Which biaxial strain in the (010) plane gives Pb2SeS (P2/m) the minimum direct gap we want?

At which biaxial strain in the (010) plane does the minimum direct gap of Pb2SeS (P2/m) reach 0.75 eV, to within 0.01 eV? Calculations with HSE06 in VASP 6.6.1 can answer that. These values rest on structures that had already been relaxed with a different method, PBEsol. Not every setting is open to calculation. Runs can be carried out at -1, 0, +1 and +2 % only.

The first run, at 0 %, gives 0.71 eV. Too low, then. To learn which way the value moves, a second calculation at +2 % follows, and it yields 0.78 eV. Going by a straight line through the last two runs, the target should be near +1.1 %. The nearest setting, +1 %, produces 0.75 eV. That meets the target within the tolerance, so no further runs are needed.

Here are all of those runs side by side, in the order in which they were carried out.

```
strain (%),minimum direct gap (eV)
0,0.71
2,0.78
1,0.75
```